Using VASP with vdW-DF-cx, we calculate the band gap of one candidate at a time until one of the 10 crystals that contain zinc comes within 0.20 eV of 3.54 eV. Keep in mind that the structures were not relaxed with the same method: the relaxation was done with r2SCAN.

Here are the candidates together with their known mean atomic mass.

| candidate | structure | mean atomic mass (u) |
|---|---|---|
| ZnGeN2 | Ima2 | 41.51 |
| ZnRu2Ge | P4/mmm | 85.04 |
| ZnHgTeSe | P3m1 | 118.14 |
| ZnSnPb2Te4 | P2/m | 138.61 |
| CdZnS2 | I-42d | 60.48 |
| MgZn3F8 | Immm | 31.04 |
| ZnF2 | P4_2/mnm | 34.46 |
| ZnCN2 | R-3m | 26.35 |
| MgZnF4 | I4_1md | 27.61 |
| ZnBeS2 | I-42d | 34.63 |

We can use what is known about crystals that contain zinc. In earlier results, those with a higher mean atomic mass mostly had a smaller band gap, and we choose the next candidate accordingly.

We start with MgZn3F8. Its band gap is 4.15 eV. Too high. We therefore choose ZnGeN2, with a higher mean atomic mass of 41.51 u, and obtain 0.00 eV. From the last two results, a straight line suggests a mean atomic mass of roughly 32.58 u. Among the candidates still open, ZnF2 is closest with 34.46 u. It gives 3.53 eV. So this crystal fits the target within the tolerance, and we stop here.